**The bulk modulus as a selection criterion for crystals that contain strontium**

The task is to find, among 15 crystals that contain strontium, one with a bulk modulus of 124.50 GPa ± 4.00 GPa. Candidates are calculated one after another with PET-OMat-S in UPET. The table below summarises the volume per atom for each candidate, taken from earlier calculations.

| candidate | structure | volume per atom (Å³) |
|---|---|---|
| SrCa2AsBr3 | P4/mmm | 32.18 |
| BaSrHf2O6 | Fm-3m | 14.51 |
| Sr2PdPt3 | R-3m | 20.46 |
| Sr2Ca2LiGaAs4 | Cm | 26.54 |
| Sr2MnCoO6 | P4/mmm | 11.63 |
| Sr2SnBiP2 | P4mm | 30.19 |
| SrScC4 | C2/m | 14.61 |
| SrLiAs | P-6m2 | 24.45 |
| Sr2MnHgO4 | P4/mmm | 17.71 |
| SrPd2 | cubic Laves | 20.82 |
| Sr3Ru2S7 | C2/m | 21.93 |
| Sr2HgP2 | Ibam | 27.92 |
| SrSnO3 | cubic perovskite | 13.91 |
| Sr2MgS3 | P-3m1 | 24.27 |
| SrPd2O6 | P-31m | 14.30 |

Among crystals that contain strontium, a larger volume per atom has mostly gone together with a lower bulk modulus in earlier results. The search uses this as a guide.

Sr2PdPt3 is calculated first, and its bulk modulus is 103.80 GPa. Since the value is too low, the next crystal should have a smaller volume per atom. The choice is Sr2MnHgO4, at 17.71 Å³, and it yields 33.25 GPa. This runs against the rule of thumb: the result for Sr2MnHgO4 lies further from the target. The volume per atom is therefore not the only thing that matters, and the search proceeds. Because the last result falls short of the target, Sr2MnCoO6 is taken next for its smaller volume per atom of 11.63 Å³. Its result is 121.72 GPa. The result matches the target of 124.50 GPa within the tolerance, and this crystal is the one sought. The search ends after three runs.